So here's the problem: of 10 crystals of space group Cm, which one has an effective hole mass of 0.785 mₑ, to within 0.080 mₑ? We'll compute the effective hole mass one candidate at a time, with PBEsol in VASP 6.6.1.

From earlier calculations, we already know the band gap of each candidate:

| candidate | band gap (eV) |
|---|---|
| Zn6Te5Se | 1.047 |
| NaLaZr2O6 | 3.385 |
| Al2Ga3Sb3P2 | 0.337 |
| Mg2ZnCd3Te2Se4 | 0.781 |
| CsK3SeS5 | 1.187 |
| Mg2ZnCdTe4 | 1.379 |
| Zn4Pb4SeS7 | 1.715 |
| ScIn3B2N6 | 0.505 |
| ZrTi3O8 | 2.257 |
| YSc3AlInN6 | 0.796 |

Among crystals of space group Cm, a larger band gap has mostly gone with a larger effective hole mass in earlier results, so we can use the band gap as a guide.

For the first run we take Mg2ZnCdTe4 and get 0.350 mₑ.

The result is below the target, so we pick a crystal with a larger band gap, namely Zn4Pb4SeS7 at 1.715 eV, and get 0.684 mₑ.

Too low. We go to a larger band gap and take ZrTi3O8, whose band gap is 2.257 eV. That gives 2.748 mₑ.

So where does that leave us? Going by the results so far and the rule we used to steer the search, the crystal we want should have a band gap somewhere between 1.715 eV and 2.257 eV. None of the candidates we haven't tried yet falls in that window. The closest we got was Zn4Pb4SeS7, at 0.684 mₑ, so after three runs this is where the search ends without a match.